Target: a lattice parameter c of 7.59 Å within 0.02 Å for CdSnO2 (P2_1/m). Variable: pressure. Calculations: PBE+D3(BJ), VASP. The admissible settings are 0, 3, 6 and 9 GPa, and no others.

Starting at 0 GPa: 7.80 Å. The value so far is too high. Since pressure usually shortens the lattice parameters, the next setting is 3 GPa, on the side this indicates. It gives 7.70 Å.

The last two runs, joined by a straight line, put the target near 6.3 GPa. Run at 6 GPa, the closest available: 7.59 Å. The target is 7.59 Å, and this result is within the tolerance. Total: three runs.